Selecting crystals that contain silicon by maximum zone-centre phonon frequency without LO shift

The maximum zone-centre phonon frequency without LO shift of 11 crystals that contain silicon is calculated one by one with PBEsol in VASP until one comes to 480 cm⁻¹ within 30 cm⁻¹.

Known values of mean atomic mass for all candidates:

| candidate | structure | mean atomic mass (u) |
|---|---|---|
| TiSiO4 | Pmc2_1 | 23 |
| HfTiSi | P4/nmm | 85 |
| NiPtSiGe | Pmm2 | 89 |
| Si5GeSn2 | P-42m | 56 |
| Si9Ge | R3m | 33 |
| SiGeO4 | P-42_1m | 27 |
| Si3SnO8 | Fmm2 | 28 |
| ZrSiO4 | F-43m | 31 |
| SiSn | Fmmm | 73 |
| VRuSi | half-Heusler | 60 |
| Si7Ge | I-42m | 34 |

Among crystals that contain silicon, a higher mean atomic mass has mostly gone with a lower maximum zone-centre phonon frequency without LO shift in earlier results. The choice of the next candidate relies on this, within crystals that contain silicon only. The search begins with HfTiSi, whose maximum zone-centre phonon frequency without LO shift comes out at 367 cm⁻¹. The next candidate, VRuSi, has a lower mean atomic mass of 60 u and gives 292 cm⁻¹. VRuSi does not follow the rule of thumb, and the mean atomic mass evidently is not all that matters. The search goes on. The next candidate, Si7Ge, has a lower mean atomic mass of 34 u and gives 500 cm⁻¹. This crystal is the one sought, and the search ends after three runs.